We search 10 crystals of four elements for an effective electron mass of 0.297 mₑ, allowing a tolerance of 0.020 mₑ. Each candidate is treated individually with CP2K 2026.2 at the PBE+D3(BJ) level. Prior to these calculations, all structures had been relaxed using PBE. For each candidate, the minimum direct gap has been determined in earlier calculations. These values are collected below.

| candidate | minimum direct gap (eV) |
|---|---|
| ZnGa4CdO8 (C2/m) | 0.72 |
| Zn2Al3InO8 (Cm) | 2.10 |
| Al2GaAsN2 (P2_1) | 2.01 |
| MgZn2CdTe4 (Cm) | 1.06 |
| Al8GaInAs10 (Cm) | 1.17 |
| MgCdSn2O6 (R3) | 1.68 |
| KNa7B4O10 (P1) | 3.68 |
| Si2SnCO8 (C2) | 2.90 |
| AlGaCu2Te4 (I-4) | 0.40 |
| Ca2MgZn3O6 (R3) | 1.72 |

For crystals of four elements, prior data suggest that the minimum direct gap and the effective electron mass rise together: a larger minimum direct gap mostly coincides with a larger effective electron mass. This relation is used to guide the search.

The search starts with MgZn2CdTe4, which gives 0.088 mₑ.

This result is too low, so a crystal with a larger minimum direct gap is chosen next: Zn2Al3InO8, with a minimum direct gap of 2.10 eV. It gives 0.284 mₑ.

Accordingly, this is the crystal in question, and the search ends here.